**Finding the strain along [11-20] under uniaxial stress that gives MoSe2 (R3m) the wanted minimum direct gap**

I wanted to find the strain along [11-20] under uniaxial stress at which MoSe2 (R3m) had a minimum direct gap of 1.64 eV, to within 0.01 eV, and ran LDA calculations in FLEUR to find it. The crystal structures had been relaxed with HSE06+D3 before these calculations. The set of settings open to calculation was -3, -2, -1 and 0 %, and nothing else.

My first run was at 0 %. It gave 1.58 eV. The result from the first run, made at an end setting, was too low. Because no setting existed past that end, the search could only continue in one direction, and −2 % gave 1.64 eV. Since that was close enough to 1.64 eV, no further runs were needed.